We wish to know the pressure at which the volume per atom of ZrNbRu2Si2 (Pm) comes to 14.74 Å³, give or take 0.03 Å³. Calculations with PET-OMAD-S, carried out in UPET, will settle the question. The calculations can be carried out only at the following settings: 0, 2, 4, 6 and 8 GPa.

A first calculation at 2 GPa yields 14.87 Å³. As the current value is too high and pressure lowers the volume per atom, the search moves to 6 GPa. This gives 14.60 Å³.

The straight line through the last pair of points crosses the target at about 3.9 GPa, so the next run is at 4 GPa, the nearest setting. It yields 14.73 Å³. We are within the tolerance, so the search is complete.

For reference, the following table gathers every run made in this exercise, in the order performed.

| pressure (GPa) | volume per atom (Å³) |
|---|---|
| 2 | 14.87 |
| 6 | 14.60 |
| 4 | 14.73 |